We sought the biaxial strain in the (0001) plane at which the volume per atom of Ni3Ir3Si2Ge (P-6) reaches 12.831 Å³ to within 0.010 Å³, using PBE calculations in VASP 6.6.1. Runs are available at -2.25, -1.5, -0.75 and 0 % and at no other settings.

An initial calculation at -1.5 % returned 12.663 Å³. It is known that stretching a crystal usually gives it more volume. With the current value too low, the search moved to 0 %, where the result was 12.824 Å³. With this value inside the tolerance, the search was concluded.